Here we ask which of 10 crystals that contain scandium comes within 0.2 eV of a band gap of 4.6 eV. Calculations with LAK in VASP are run for one candidate after another. For each candidate, the mean nearest-neighbour distance is already known from earlier calculations. The values are collected in the following table.

\begin{tabular}{lrr}
\hline
candidate & structure & mean nearest-neighbour distance (Å) \\
\hline
YSc2InN4 & P2/m & 2.310 \\
ScHO2 & Pa-3 & 1.448 \\
Sc2AlN3 & P-3m1 & 2.176 \\
Sc2InN3 & C2/m & 2.268 \\
ScGa3 & Cu3Au type & 2.925 \\
YScAlN3 & P3m1 & 2.234 \\
ScTi5 & P-62m & 2.943 \\
ScAl2GaO6 & P-3m1 & 1.910 \\
ScNbO4 & P-4m2 & 2.040 \\
KScHf2O6 & I-42m & 2.155 \\
\hline
\end{tabular}

Among crystals that contain scandium, a larger mean nearest-neighbour distance usually goes with a smaller band gap, according to earlier results. This helps us decide which candidate to try next.

We begin with ScAl2GaO6, which gives 4.3 eV. Too low. The next candidate should have a smaller mean nearest-neighbour distance, so we pick ScHO2, with 1.448 Å, and get 4.7 eV. This is the crystal we were looking for.